This section searches 11 crystals that contain aluminium for a density of states near the Fermi level of 0.405 states/eV per atom, with a tolerance of 0.020 states/eV per atom. The calculations use revPBE in ABINIT 10.8.3 and proceed candidate by candidate. The crystal structures had been relaxed beforehand with a different method, PBEsol.

The table below lists the mean atomic masses of the candidates, which are already known.

\begin{tabular}{lr}
\hline
candidate & mean atomic mass (u) \\
\hline
TiTaAl2 (Pmmm) & 70.7 \\
AlGaAuP3 (P3m1) & 64.4 \\
Zr4Al2CN (P-3m1) & 55.6 \\
AlInO2 (R-3m) & 43.4 \\
AlHgO2 (R-3m) & 64.9 \\
Al3Mo (I4/mmm) & 44.2 \\
TiAl2W (Pmmm) & 71.4 \\
Al3Cu (R-3m) & 36.1 \\
AlW2 (Fmmm) & 131.6 \\
AlC2N (Pmm2) & 16.3 \\
Al3W (I4/mmm) & 66.2 \\
\hline
\end{tabular}

For crystals that contain aluminium, previous results link the two properties. A higher mean atomic mass usually comes with a higher density of states near the Fermi level. This guides the choice.

1. We begin with Al3W, which gives 0.648 states/eV per atom.
2. Since the value is too high, the next candidate should have a lower mean atomic mass. For Al3Cu (36.1 u), the result is 0.415 states/eV per atom.

This lies within the tolerance. This crystal is the one that was sought.